Which of the films with (110) faces has the ionisation energy we are after?

Which of 8 films with (110) faces has an ionisation energy of 5.187 eV, within 0.080 eV? To find out, we calculate the ionisation energy with r2SCAN in VASP 6.6.1, one candidate at a time.

We can start from earlier results, which give the following values of mean nearest-neighbour distance for the candidates.

| candidate | crystal structure | film | mean nearest-neighbour distance (Å) |
|---|---|---|---|
| YAsO4(110) | I4_1/amd | 10.0 Å | 1.79 |
| Si2N2O(110) | Cmc2_1 | 9.4 Å | 1.65 |
| GaAgSe2(110) | I-42d | 6.3 Å | 2.41 |
| AgBr(110) | rock salt | 14.0 Å | 2.82 |
| Cs2PtBr6(110) | Fm-3m | 3.9 Å | 2.74 |
| Li2SiO3(110) | Cmc2_1 | 4.6 Å | 1.67 |
| Pb3TeSe2(110) | P2/m | 7.6 Å | 2.88 |
| SiO2(110) | C222_1 | 13.1 Å | 1.59 |

For films with (110) faces, earlier results show that mean nearest-neighbour distance and ionisation energy tend to move in opposite directions: a larger mean nearest-neighbour distance mostly means a lower ionisation energy. We use this to pick the next candidate.

Pb3TeSe2(110) goes first, and its ionisation energy comes out at 5.026 eV. The value lies below the target. A crystal with a smaller mean nearest-neighbour distance should help, so Cs2PtBr6(110) (2.74 Å) is next, giving 6.520 eV. The last two results, joined by a straight line, reach the target at a mean nearest-neighbour distance of about 2.86 Å. Among the remaining crystals, AgBr(110) is nearest with 2.82 Å, giving 5.684 eV. Here the search runs out of options. The results and the rule behind the search agree that the mean nearest-neighbour distance should lie between 2.82 Å and 2.88 Å, and no candidate we have not yet tried comes within those bounds. For comparison, Pb3TeSe2(110) got closest, at 5.026 eV.